Target: a uniaxial stress of 1.19 GPa for TaVMoO8 (Cm), within 0.20 GPa. Parameter: strain along [001] under uniaxial stress. Method: r2SCAN in the unnamed plane-wave code. Permitted settings for the runs: -2, -1, +1 and +2 %.

A first calculation at −2 % yields −2.73 GPa. So far the value is too low. It is known that more stretching needs more tensile stress. The next setting is therefore +1 %, which gives 1.12 GPa. This meets the target of 1.19 GPa within the tolerance, and the search stops here.